On finding a specified elastic constant C11 among crystals of two elements

The question is which of 13 crystals of two elements has an elastic constant C11 of 172.37 GPa, within 8.00 GPa. The elastic constant C11 is calculated for one candidate at a time with PET-OMat-S in UPET 0.3.1. The following table lists the candidates together with their volume per atom, taken from earlier calculations.

\begin{tabular}{lrr}
\hline
candidate & structure & volume per atom (Å³) \\
\hline
GeO2 & P3\_221 & 14.391 \\
Si13Ge & R3m & 20.616 \\
InTe & rock salt & 31.147 \\
TaNb3 & P4/mmm & 18.282 \\
AlP & rock salt & 16.219 \\
CuRu & CsCl type & 12.851 \\
Li3Ge2 & P4/mbm & 16.975 \\
VAg3 & P4/mmm & 16.760 \\
AlN & zinc blende & 10.662 \\
HfO2 & rutile & 12.696 \\
HfSe & NiAs type & 19.329 \\
Fe3Ag & Cu3Au type & 13.401 \\
Sn3N4 & Fd-3m & 13.629 \\
\hline
\end{tabular}

In earlier results for crystals of two elements, the volume per atom and the elastic constant C11 mostly move in opposite directions, a larger volume per atom corresponding to a lower elastic constant C11. This trend directs the search.

1. HfSe is calculated first and gives 221.95 GPa.
2. The value lies above the target. Choosing a larger volume per atom, the next candidate is Si13Ge at 20.616 Å³, giving 171.32 GPa.

The crystal sought has thereby been found, after two runs in total.